# Tuning the minimum direct gap of AlIn2Se3 (P1) by strain along [010] under uniaxial stress

The question considered here is the strain along [010] under uniaxial stress at which AlIn2Se3 (P1) attains a minimum direct gap of 1.137 eV, with a tolerance of 0.020 eV. Calculations with sX-LDA, carried out in VASP, are used to answer it. Structural relaxation had been performed separately, with HSE06+D3, before the values reported here were computed. Calculations are available only at 0, +1.2, +2.4 and +3.6 %.

Initially, a run is made at +2.4 %. It returns 1.251 eV. This is above the target. As a single run does not show which direction to take, a second run is made at 0 %. It gives 1.451 eV. A straight line through the last two runs reaches the target at about +3.8 %. The nearest available setting lies at +3.6 %, where the result is 1.142 eV. The result meets the target of 1.137 eV within the tolerance, so the search stops after three runs.